The question here is at which share of P replaced by Ge the lattice parameter a of Al2GaInP4 (Pm) reaches 7.16 Å, within 0.01 Å. We answer it with PBE calculations in CP2K. The choice is limited to 0, 6.25, 12.5 and 25 %. Runs at other settings are not possible.

At 0 %, the first calculation gives 6.89 Å. Because the first run already sat at the end of the range and came out too low, every remaining setting lies on one side of it. We therefore continued with 12.5 % and obtained 7.00 Å.

The last two points, joined by a straight line, suggest about 30.7 %. We take the nearest available setting, 25 %, which gives 7.16 Å. This meets the target of 7.16 Å within the tolerance, so no further runs are needed.